Using PET-MAD-S 1.6 in UPET, we determine at which share of N replaced by C the lattice parameter a of HfN (rock salt) comes to 4.6134 Å, within 0.0060 Å. Keep in mind that runs exist only for 0, 25, 50, 75 and 100 %, so the answer must be one of these settings.

The search starts at 50 %, and the value there is 4.5857 Å. The value is below the target. One run alone does not show the direction, so we try 25 % next and obtain 4.5597 Å. From the last two runs, a linear estimate places the target at roughly 77 %. The next run is at 75 %, the closest available setting, and yields 4.6119 Å. That result is close enough to the target of 4.6134 Å, and no further runs are needed.